## Search among crystals of three elements for a given mean nearest-neighbour distance

Goal: find one of 10 crystals of three elements with a mean nearest-neighbour distance of 2.1463 Å, within 0.0100 Å. Candidates are calculated one by one with PET-OMAD-S in UPET. Known mean atomic mass of each candidate:

| candidate | structure | mean atomic mass (u) |
|---|---|---|
| Ta4BC | P4/nbm | 124 |
| ZrTi2N3 | P-3m1 | 38 |
| AlInS3 | R32 | 48 |
| Al3InP4 | I-42m | 40 |
| Hf5Nb3N8 | P2/m | 80 |
| Al2AsP | P2_1/m | 40 |
| KCu3S2 | C2/m | 49 |
| TiAlC2 | P4/mmm | 25 |
| Hf2InC | P6_3/mmc | 121 |
| TiMo2N | P4/nmm | 63 |

Among crystals of three elements, a higher mean atomic mass mostly goes with a larger mean nearest-neighbour distance. Earlier results show this, and the search uses it.

Candidate 1 is Hf5Nb3N8, with a result of 2.1948 Å. Above the target, so we move to a lower mean atomic mass. TiMo2N has 63 u and gives 2.1939 Å. This is too high. So a crystal with a lower mean atomic mass is next: AlInS3, with 48 u. It gives 2.4489 Å. Against the rule of thumb, AlInS3 moved away from the target. Other factors than mean atomic mass matter too. We go on. Since the value is too high, the search moves to a lower mean atomic mass. ZrTi2N3, with 38 u, gives 2.1433 Å. This is the one that was looked for. The search stops after four runs.